Finding the pressure that gives NaCNO (R3m) the volume per atom I want

The question is at which pressure the volume per atom of NaCNO (R3m) reaches 11.64 Å³, within 0.10 Å³, and r2SCAN calculations in GPAW 26.7.0 are used to find it. Keep in mind that the available settings are limited to 0, 2.5, 5 and 7.5 GPa.

The first run, at 5 GPa, gives 12.24 Å³.

At this point the result is too high. We know that pressure lowers the volume per atom, so the search moves to 7.5 GPa, and that run gives 11.70 Å³. That falls within the tolerance, so no further runs are needed.